Which of these 11 crystals that contain silicon has an elastic constant C13 of 132.17 GPa, within 4.00 GPa? We calculate the elastic constant C13 for one candidate at a time, using PBEsol in VASP 6.6.1. Here is the formation energy for each candidate, as found in earlier calculations:

```
candidate    structure  formation energy (eV/atom)
Ti2PtSi2        P4/mbm                      −0.968
Zn3CdSiSnO8        R3m                      −1.654
TaBeSi        P6_3/mmc                      −0.318
LaNbSi2O8        I-4m2                      −2.897
NbSi2           P6_222                      −0.665
TiSi3C4            R3m                      −0.171
Cu2HgSiTe4       I-42m                      −0.086
SiC             P6_3mc                      −0.273
Co3NiSi3Ge          R3                      −0.574
MgSiAs2           P3m1                      −0.109
Ni2Si           I4/mmm                      −0.437
```

For crystals that contain silicon, a higher formation energy mostly goes with a lower elastic constant C13, as earlier results show. That helps us decide which candidate to try.

Our first candidate, TaBeSi, gives 115.21 GPa. Too low. So we look for a lower formation energy and choose NbSi2, at −0.665 eV/atom. Its result is 82.54 GPa. The value for NbSi2 went the wrong way, even though its formation energy suggested otherwise. So the formation energy is not all that counts, and we continue. Since the result is too low, the next candidate should have a lower formation energy. We take Zn3CdSiSnO8 (−1.654 eV/atom) and get 134.38 GPa. That is the crystal we wanted. The search ends here.